A series of PBEsol+D3(BJ) calculations in VASP was undertaken to establish the biaxial strain in the (001) plane at which the mean nearest-neighbour distance of RbBr (CsCl type) lies within 0.01 Å of 3.43 Å. The available settings are limited to -2, -1, 0, +1 and +2 %, and calculations at intermediate values are not possible.

The initial run was made at 0 % and produced 3.45 Å. The value obtained so far is too high. Since stretching a crystal usually moves its atoms apart, the next run was made at -1 %, which gives 3.43 Å. The tolerance is met, and the search is accordingly closed.